Screening crystals that contain gallium for a chosen bulk modulus

Let us find, among 10 crystals that contain gallium, one whose bulk modulus is 61.0 GPa within 2.0 GPa. We calculate the candidates one by one with LDA in GPAW 26.7.0.

From earlier calculations we already know the volume per atom of every candidate:

| candidate | volume per atom (Å³) |
|---|---|
| Al2GaAs2P (I-4m2) | 21.568 |
| TiGaCu2 (Heusler) | 12.721 |
| GaInAs2 (P-4m2) | 24.698 |
| Ga4SbAs2P (P-42m) | 22.987 |
| Li2GaInTe4 (I-4) | 29.661 |
| AlGaSbP (Pmm2) | 23.772 |
| GaP (zinc blende) | 20.070 |
| GaAs (wurtzite) | 22.316 |
| Ga3InSb4 (P-4m2) | 29.044 |
| GaAs (rock salt) | 18.301 |

For crystals that contain gallium, earlier results show the volume per atom and the bulk modulus mostly moving in opposite directions, so a larger volume per atom suggests a lower bulk modulus. That guides our choice. Our first calculation is for Ga3InSb4, and it gives a bulk modulus of 52.9 GPa. Since the result is too low, AlGaSbP comes next. Its volume per atom of 23.772 Å³ is smaller. The calculation gives 71.1 GPa. Using a linear estimate through the last two points, we aim for a volume per atom of about 26.698 Å³. That leads us to GaInAs2, with 24.698 Å³, and the result is 67.7 GPa. At this point the exercise has a clear outcome. Following the rule, the wanted crystal should have a volume per atom from 24.698 Å³ to 29.044 Å³, but no untried candidate lies in that interval. Of the crystals we did compute, GaInAs2 came nearest, with 67.7 GPa. In all, the search took three runs.